From a set of 9 films with (001) faces that contain fluorine, a crystal with an electron affinity of 0.836 eV, within 0.200 eV, is to be found. For this, PBE calculations in GPAW are carried out on one candidate after another.

For each candidate, the mean nearest-neighbour distance has already been calculated. The values are as follows.

```
candidate	crystal structure	film	mean nearest-neighbour distance (Å)
NaMnF4(001)	P2_1/c	8.4 Å	1.927
K3Ag2F5(001)	–	14 Å, Ag at the surface	2.548
NaF(001)	rock salt	4.7 Å	2.336
Rb2K3F5(001)	–	14 Å, Rb at the surface	2.708
Cs2CdF4(001)	I4/mmm	22.3 Å	2.487
KF(001)	rock salt	16.3 Å	2.691
CuAgF4(001)	P2_1/c	11.4 Å	1.913
MgF2(001)	Pa-3	10.0 Å	1.983
HfNF(001)	P-1	15.9 Å	2.096
```

Earlier results for films with (001) faces that contain fluorine show that those with a larger mean nearest-neighbour distance mostly have a smaller electron affinity. This guides the choice of candidates.

The search starts with NaMnF4(001), for which the calculation gives 4.966 eV. To bring the result down, a candidate with a larger mean nearest-neighbour distance is needed. The next calculation is for K3Ag2F5(001), with a mean nearest-neighbour distance of 2.548 Å, and gives 4.466 eV. As the value is too high, a candidate with a larger mean nearest-neighbour distance is selected, namely Rb2K3F5(001), with 2.708 Å. Its result is 0.700 eV. This crystal is therefore the one sought, and the search ends here.